For ZnBeS2 (R3m), the biaxial strain in the (0001) plane was sought at which the calculated band gap equals 3.03 eV within 0.01 eV. All runs used AM05 in SIESTA 5.4.2. At 0, +1, +2 and +3 %, and at no other setting, runs could be performed.

The first run, at 0 %, gives 2.83 eV. At the outermost setting the value already fell short of the target, which leaves settings on one side only. Of these, +1 % is run next, with a result of 2.93 eV. Next, +2 % is chosen as the available setting nearest to +2.0 %, where a straight line through the last two results meets the target. It gives 3.03 eV. Since this is within the tolerance, no further runs are needed, and the search is complete after three runs.